Among 9 crystals of space group P4/mmm that contain palladium, one with a maximum zone-centre phonon frequency without LO shift of 231.36 cm⁻¹ is sought, within 2.00 cm⁻¹. The maximum zone-centre phonon frequency without LO shift comes from PET-OMat-S runs in UPET 0.3.1, one candidate after the other. From earlier calculations, the mean nearest-neighbour distance is known for every candidate:

```
candidate  mean nearest-neighbour distance (Å)
Mn2NiPd                                  2.578
Zr2ZnPd                                  2.896
FeCoPd2                                  2.675
Fe3Co2Pd                                 2.492
Ni9PdPt2                                 2.572
EuPd2As2                                 2.714
MnPd                                     2.709
Co2NiPd                                  2.516
Fe5Pd4Pt                                 2.685
```

In earlier results for crystals of space group P4/mmm that contain palladium, mean nearest-neighbour distance and maximum zone-centre phonon frequency without LO shift mostly move in opposite directions. A candidate with a larger mean nearest-neighbour distance is therefore expected to have a lower maximum zone-centre phonon frequency without LO shift.

1. Starting with EuPd2As2 gives 208.15 cm⁻¹.
2. Too low. Next comes Mn2NiPd, with a smaller mean nearest-neighbour distance of 2.578 Å. Result: 231.83 cm⁻¹.

That matches 231.36 cm⁻¹ within the tolerance. The search stops after two runs.